This search aimed to find the biaxial strain in the (0001) plane that brings the volume per atom of HfSnSe3S (P3m1) to 24.09 Å³, within 0.07 Å³. All runs used r2SCAN+D3(BJ) in VASP 6.6.1. Only the settings -2, -1, 0, +1 and +2 % were available for the runs.

The first run, at 0 %, gave 24.83 Å³.

Because stretching a crystal usually gives it more volume and the last result was too high, the next setting followed directly: -1 %. Its run gave 24.48 Å³.

Following a straight line through the last two points, the target should be reached near -2.1 %. We used -2 %, the nearest available setting, and obtained 24.12 Å³.

This was close enough to 24.09 Å³, which ended the search after three runs.